The question is at which pressure the Drude plasma energy of Al3Ni2 (P-3m1) comes to 5.460 eV, within 0.005 eV. It is settled by PBEsol calculations run in the unnamed plane-wave code. The settings open to us are limited to 0, 2, 4 and 6 GPa.

Starting at 0 GPa: 5.388 eV. The first run used an extreme setting and gave a value that is too low, so only settings on one side remain. Next is 2 GPa, which gives 5.421 eV. A straight line through the last two runs reaches the target at about 4.4 GPa. The nearest available setting is 4 GPa, which gives 5.459 eV. The search ends with this run, as the result lies within the tolerance.